At which pressure does the lattice parameter b of ZrGeO4 (Cmmm) reach 6.6963 Å, within 0.0040 Å? Calculations with PET-OMat-S in UPET 0.3.1 answer this. The calculations are limited to 0, 1.5, 3, 4.5 and 6 GPa.

A first calculation at 0 GPa yields 6.7484 Å. 1.5 GPa is run next, because the value is too high and pressure usually shortens the lattice parameters. It gives 6.7277 Å. Still short of the target after the last step, we go further to 4.5 GPa, which yields 6.6893 Å. The results at 1.5 GPa and 4.5 GPa enclose the target. At 3 GPa, between them, we get 6.7081 Å. No setting meets the target. 3 GPa and 4.5 GPa are neighbouring settings whose results bracket 6.6963 Å, but neither is within tolerance. The closest is 4.5 GPa, with 6.6893 Å, and a straight line between the two reaches the target at about 3.9 GPa.